Finding a target lattice parameter c for Li3P (P6_3/mmc) by varying the pressure

At which pressure does the lattice parameter c of Li3P (P6_3/mmc) reach 7.14 Å, within 0.03 Å? We answer this with calculations using MACE-MPA-0 in MACE. Runs are available at 0, 3, 6, 9 and 12 GPa and at no other settings.

Starting at 0 GPa, the calculation returns 7.59 Å. The value so far is too high. We know that pressure usually shortens the lattice parameters, so the next setting to try is 3 GPa. It gives 7.40 Å. From a linear estimate through the last two runs we get about 7.1 GPa, so we run at the nearest available setting, 6 GPa. It gives 7.26 Å. A straight line through the last two runs reaches the target at about 8.6 GPa. The nearest available setting is 9 GPa, which gives 7.14 Å. This result is close enough to the target, so the search stops after four runs.